For CsCl (CsCl type), I determine with HSE06@PBE calculations in GPAW the thickness of a film with (110) faces at which the band gap comes to 5.696 eV within 0.003 eV. Before these calculations, I relaxed the crystal structures with a different method, PBEsol. I could only run calculations at 5.7, 11.5, 17.2 and 23 Å, so the answer is restricted to these settings.

A first calculation at 11.5 Å results in 5.656 eV. The value so far falls short of the target. To find the right direction, I make a second run at 17.2 Å and find 5.688 eV. The change was in the right direction yet too small. I move further, to 23 Å, and obtain 5.696 eV. The result agrees with 5.696 eV within the tolerance, which concluded the search. In total I made three runs.